Screening crystals that contain ruthenium by density of states near the Fermi level

Problem: which of 16 crystals that contain ruthenium has a density of states near the Fermi level of 0.225 states/eV per atom, within 0.030 states/eV per atom? The density of states near the Fermi level is calculated with LDA in FLEUR MaX-R8.1, one candidate at a time. The crystal structures were relaxed beforehand with another method, r2SCAN.

Known in advance is the mean atomic mass of every candidate:

```
candidate   structure  mean atomic mass (u)
ZrRuP           P-62m                  74.4
TaVRu2         P4/mmm                 108.5
Al3Rh2Ru       P4/mmm                  64.6
IrRu5WMo         Amm2                 122.2
TaRu6W         P4/mmm                 121.4
Ti3Ru2W        P4/mmm                  88.3
RuB2             Pmmn                  40.9
Al4CuRu          C2/m                  45.4
Al4Co2RhRu     I4/mmm                  53.7
TaCo2Ru        P4/mmm                 100.0
CoRu3            Pmm2                  90.5
Al2CoRu        P4/mmm                  53.5
ScRuGe          P-62m                  72.9
RuMo          WC type                  98.5
Co2RuSi6        P-3m1                  43.0
Al3Ni2Ru       P4/mmm                  49.9
```

Among crystals that contain ruthenium, a higher mean atomic mass has mostly gone with a higher density of states near the Fermi level in earlier results, so the search uses this as a guide.

The search begins with Al3Rh2Ru, which gives 0.270 states/eV per atom. Too high. Next is Al4Co2RhRu, chosen for its lower mean atomic mass of 53.7 u, and it gives 0.286 states/eV per atom. With Al4Co2RhRu, the result moved away from the target, which the rule of thumb did not predict. Mean atomic mass is not everything, and the search continues. Since the value is too high, the search moves to a lower mean atomic mass. The choice is Al3Ni2Ru (49.9 u), which gives 0.371 states/eV per atom. The rule of thumb fails for Al3Ni2Ru, whose result moved away from the target. Since mean atomic mass does not settle it alone, the search goes on. To bring the value down, Co2RuSi6 is taken next, since its mean atomic mass is lower (43.0 u). The result is 0.349 states/eV per atom. Above the target: a lower mean atomic mass is needed, and RuB2, at 40.9 u, gives 0.212 states/eV per atom. That matches the target of 0.225 states/eV per atom, and the search stops after five runs.